**Finding the isotropic strain that gives Cu3N (Pm-3m) the wanted volume per atom**

We seek the isotropic strain at which Cu3N (Pm-3m) attains a volume per atom of 12.83 Å³ to within 0.06 Å³, determining it through PBEsol calculations in the unnamed code. Calculations are available only at -3, -2.4, -1.8, -1.2, -0.6 and 0 %, so the answer has to be drawn from these settings.

The first run, at -0.6 %, gives 13.10 Å³. The result so far was too high, and since a stretched lattice has more volume per atom, the next run used -2.4 %, which gave 12.40 Å³. On a linear estimate the target lies at about -1.29 %, and at -1.2 %, the nearest setting available, one obtains 12.87 Å³. This value is within the tolerance of the target, so no further runs were needed, and the search was complete after three runs.